**Crystals of two elements: locating a crystal with a prescribed shear modulus**

To identify a crystal with a shear modulus of 59.48 GPa (tolerance 1.00 GPa) among 14 crystals of two elements, MEAM calculations were run in LAMMPS for one candidate at a time. Earlier calculations had given the volume per atom of every candidate. These values are collected in the following table.

```
candidate	structure	volume per atom (Å³)
Pd8Mo	I4/mmm	14.750
CoCu3	C2/c	11.755
CoPt	Pmma	13.516
NiPd	P-3m1	13.119
Co7Ni2	P-31m	11.027
Al3Co	Cu3Au type	13.810
CoCu2	I4/mmm	11.683
Ni2Pd	CdI2 type	12.480
Ni3Pd	Pmmn	12.077
FeCo8	I4/mmm	11.174
Pd4Mo	I4/m	14.813
CoNi2	CdI2 type	10.971
Co5Pd	P4/mmm	11.727
MnCo3	C2/m	11.209
```

Candidates were selected using the trend found earlier for crystals of two elements: a larger volume per atom mostly came with a lower shear modulus. The initial candidate, Ni2Pd, gave a shear modulus of 72.11 GPa. Since the value exceeded the target, the next candidate had a larger volume per atom. This was CoPt (13.516 Å³), which gave 75.75 GPa. The result for CoPt moved away from the target, against the rule of thumb, so the volume per atom did not determine the outcome by itself. The search continued. Since the value exceeded the target, the next candidate had a larger volume per atom. This was Pd4Mo (14.813 Å³), which gave 59.25 GPa. This matched the target of 59.48 GPa within the tolerance, so this crystal was the one being looked for.